### Which strain along [010] under uniaxial stress gives Al3Ag (Cmmm) the wanted volume per atom

The goal is the strain along [010] under uniaxial stress that brings the volume per atom of Al3Ag (Cmmm) to 16.330 Å³, with a tolerance of 0.009 Å³. The runs use PET-OMAD-S in UPET. Only the settings -0.8, 0, +0.8 and +1.6 % are available for runs.

We start at 0 % and obtain 16.278 Å³. The value so far is too low. Since stretching a crystal usually gives it more volume, the search moves to +0.8 %, which gives 16.332 Å³. The result matches the target of 16.330 Å³ within the tolerance, and the search stops after two runs.